This section reports on a search for the pressure at which LaC2 (I4/mmm) attains a Drude plasma energy of 6.02 eV, with a tolerance of 0.03 eV. All runs use PBEsol in the unnamed code. It should be noted that results can be obtained only at 0, 4, 8 and 12 GPa.

The initial run was made at 0 GPa and produced 5.77 eV. The starting setting was the most extreme one available. Its value fell short of the target. Settings on the far side do not exist, so the search moved the other way. With 8 GPa, the value is 6.09 eV.

The target lies between the results at 0 GPa and 8 GPa, so the next run was made at 4 GPa, which lies between them. It gave 5.92 eV. The available settings do not permit a result within the tolerance. The results for 4 GPa and 8 GPa, which are adjacent, bracket the target of 6.02 eV without either falling inside the tolerance. The setting 8 GPa comes nearest, with 6.09 eV, and linear interpolation gives an estimate of about 6.4 GPa for the target.